**The thickness of a film with (110) faces at which HgSe (zinc blende) reaches a target electron affinity**

The question here is which thickness of a film with (110) faces sets the electron affinity of HgSe (zinc blende) to 4.73 eV, within 0.04 eV, and we answer it with PBE+D3(BJ) calculations in GPAW 26.7.0. The calculations start from crystal structures relaxed with PBE. Calculations are possible at 4.4, 6.6, 8.9 and 11.1 Å and at no intermediate or further settings.

We start at 6.6 Å and obtain 4.65 eV.

Since the result is too low and one run does not fix the direction, a second run follows at 4.4 Å. It gives 4.27 eV.

The direction is wrong. At 11.1 Å, on the opposite side, the result is 4.97 eV.

Between 6.6 Å and 11.1 Å the result passes the target, so we run at 8.9 Å next. This gives 4.75 eV.

This lies within the tolerance of the target, so the search ends.